# Search over biaxial strain in the (001) plane for a specified density of Al2SbAs (P-4m2)

The question is at which biaxial strain in the (001) plane the density of Al2SbAs (P-4m2) reaches 3.91 g/cm³, within 0.01 g/cm³. Calculations with r2SCAN in VASP 6.6.1 are used to answer it. The accessible settings are limited to -2, -1, 0, +1 and +2 %, and the answer is therefore confined to these values.

The first run, at 0 %, gave 3.99 g/cm³.

It is known that stretching a crystal usually lowers its density. As the present value is too high, the search moved to +2 %, which gave 3.91 g/cm³.

This result falls within the accepted tolerance around the target of 3.91 g/cm³. No further setting was tested.